The aim is to find, among 11 crystals that contain oxygen, one whose band gap is 4.6 eV to within 0.2 eV. Each candidate is calculated in turn with PBE+D4, using the unnamed code.

Below is the mean atomic mass for all candidates, known before the search starts.

```
candidate     structure  mean atomic mass (u)
CdAl2O4          spinel                 32.91
CdO           rock salt                 64.20
ZrSiO4         I4_1/amd                 30.55
ZnSnO3              R3c                 46.42
SrSnO3           I4/mcm                 50.87
BeSO4               I-4                 17.51
GdO         zinc blende                 86.62
Na2O       antifluorite                 20.66
AgO           CsCl type                 61.93
HfSiO4         I4_1/amd                 45.10
Al2O3              C2/m                 20.39
```

Earlier results for crystals that contain oxygen show that those with a higher mean atomic mass mostly have a smaller band gap, which helps choose where to look next.

To start, we calculate AgO and get 0.0 eV.

Too low a value calls for a lower mean atomic mass. The candidate Na2O, with 20.66 u, is calculated next and gives 1.9 eV.

That is too low, so a crystal with a lower mean atomic mass is next: BeSO4, whose mean atomic mass is 17.51 u. It gives 7.0 eV.

The result is too high, so the next mean atomic mass should be higher. Al2O3 has 20.39 u. It gives 4.6 eV.

That fits the target of 4.6 eV, so this crystal is the answer.